Biaxial strain in the (0001) plane needed for a given in-plane stress in Y3InN4 (R-3m)

Target: an in-plane stress of 4.413 GPa ± 0.900 GPa for Y3InN4 (R-3m). Setting varied: biaxial strain in the (0001) plane. Method: PET-OMat-S+D3(BJ), run in UPET 0.3.1. Only the settings -2.4, -1.2, +1.2 and +2.4 % are available for runs.

At -2.4 % the first run gives -9.315 GPa. So far the value is too low, and more stretching needs more tensile stress. Hence the next run uses +1.2 %. Result: 4.231 GPa. This meets the target: +1.2 % gives 4.231 GPa, after two runs.